### Which of the crystals that contain gallium has the wanted volume per atom

The task is to find, among 13 crystals that contain gallium, one whose volume per atom is 14.7 Å³ within 0.7 Å³. The volume per atom comes from PBE calculations in CP2K 2026.2, run for one candidate at a time. Every candidate has a known mean atomic mass, shown in the following table.

| candidate | mean atomic mass (u) |
|---|---|
| ScGa6InN8 (R-3m) | 43.14 |
| BaGaGeH (P3m1) | 70.17 |
| GaAuGeSe4 (I-4) | 93.60 |
| Ga4SbAs3 (Cm) | 78.18 |
| AlGa3Bi2As2 (Cm) | 100.49 |
| GaPb3PO7 (P6_3mc) | 69.52 |
| Li2AlGaTe4 (I-4) | 77.62 |
| GaInO3 (P6_3/mmc) | 46.51 |
| VGa2 (P6/mmm) | 63.46 |
| Cs2GaTlCl3F3 (R3m) | 70.33 |
| Ga2B2Sb3P (R3m) | 69.67 |
| GaIn2As3 (P3m1) | 87.35 |
| GaInAg2O4 (P2/m) | 58.03 |

For crystals that contain gallium, earlier results link a higher mean atomic mass to a larger volume per atom in most cases. This is used to pick the next candidate. The search begins with GaPb3PO7, which gives 17.1 Å³. To bring the value down, the next candidate has a lower mean atomic mass: VGa2 (63.46 u). The result is 14.8 Å³. That matches the target within the tolerance, so the search stops with this crystal.